The aim is to find the share of In replaced by Al at which the lattice parameter c of GaIn3P4 (Pm) reaches 6.7397 Å, within 0.0300 Å. This is determined by calculations with PET-MAD-S 1.6 in UPET 0.3.1. No settings other than 0, 33.3, 66.7 and 100 % are accessible to calculation.

Starting at 0 %, the calculation gives 7.0794 Å.

At the limit of the range the value obtained was higher than required. The search therefore moves inward to 33.3 %, for which the calculation gives 6.9484 Å.

A linear estimate from the last two runs places the target near 86 %. The closest available setting is 100 %, which gives 6.6849 Å.

The target is enclosed by the runs at 33.3 % and 100 %. The setting 66.7 % lies between them and gives 6.8143 Å.

Between the adjacent settings 66.7 % and 100 % the calculated value passes the target of 6.7397 Å, but neither result is within the tolerance. Interpolating linearly gives an estimated setting of about 86 %. The closest result obtained is that for 100 %, 6.6849 Å.

The runs described above are listed in the following table in the order in which they were carried out.

```
share replaced (%)	c (Å)
0	7.0794
33.3	6.9484
100	6.6849
66.7	6.8143
```